# Selecting from crystals that contain gallium a crystal with a chosen band gap

Which of 13 crystals that contain gallium reaches a band gap of 0.437 eV, within 0.040 eV, is settled by calculation. With PBE in VASP 6.6.1, the candidates are treated one at a time.

Before any calculation, we have the mean atomic mass of each candidate, as listed below.

```
candidate              mean atomic mass (u)
ScGa5Co (P4/mmm)                      64.64
HfTiGaCuO6 (R3)                       45.56
Ga3BP4 (R3m)                          42.98
Al3Ga3Sb2As4 (Cm)                     69.44
Al2Ga4As3P3 (P3m1)                    54.21
Zn2GaIn3O8 (Cm)                       48.07
AlGaAu (half-Heusler)                 97.89
Ga2B2SbN3 (Amm2)                      40.61
Ga2AsP (P2_1/m)                       61.34
Al3GaS6 (R3)                          34.30
GaInTe2 (I222)                       109.94
TiGaCu6 (P4/mmm)                      62.36
AlGa2In3P6 (Cm)                       58.06
```

In earlier results for crystals that contain gallium, the crystals whose mean atomic mass is higher mostly have a band gap that is smaller. This trend guides the choice.

1. For Zn2GaIn3O8, the first candidate, the calculation gives a band gap of 0.796 eV.
2. This is too high, so the next candidate should have a higher mean atomic mass: TiGaCu6, with a mean atomic mass of 62.36 u. It gives 0.000 eV.
3. The two latest results, taken on a straight line, point to a mean atomic mass of roughly 54.51 u. We choose Al2Ga4As3P3, whose mean atomic mass of 54.21 u is the nearest remaining, and obtain 0.812 eV.
4. A straight line through the last two points meets the target at a mean atomic mass of about 57.97 u. The nearest candidate left, AlGa2In3P6 with 58.06 u, gives 0.839 eV.
5. Contrary to the rule of thumb, AlGa2In3P6 lies further from the target. Evidently the mean atomic mass is not the whole story, and we continue. Since the value is too high, the next candidate is Ga2AsP, with a higher mean atomic mass of 61.34 u. Its result is 0.442 eV.

This crystal satisfies the search, which ends here after five runs.